# Finding the strain along [100] under uniaxial stress that gives Ni3PtSi4 (Pmc2_1) a desired transverse strain

The question addressed here is at which strain along [100] under uniaxial stress the transverse strain of Ni3PtSi4 (Pmc2_1) reaches 0.77 %, within 0.08 %, and it is answered by PBE calculations in VASP 6.6.1. Calculations are available only at -2, -1, +1 and +2 %, so the answer can be given only in terms of these settings.

The first run, at +1 %, gives -0.38 %.

The present value is too low. Given that a crystal that is stretched in one direction usually shrinks across it, the appropriate step is towards -2 %, and the run at that setting returned 0.75 %. No further calculation is required, as this result already lies within the tolerance.